Target: a distance to the site's neighbours of 2.6889 Å (tolerance 0.0090 Å) for Zr2InCo2 (P4/mbm), adjusted through the share of Zr replaced by Na. Method: PET-OMat-S, UPET. Calculations are available only at 0, 8.33, 12.5 and 25 %.

The search starts at 12.5 %, with a result of 2.8320 Å. The result lies above the target. A second run at 8.33 %, needed to establish the direction, gives 2.8135 Å. The value approached the target but did not reach it. The next run, at 0 %, yields 2.6885 Å. This value lies within the tolerance of the target, and the search stops here.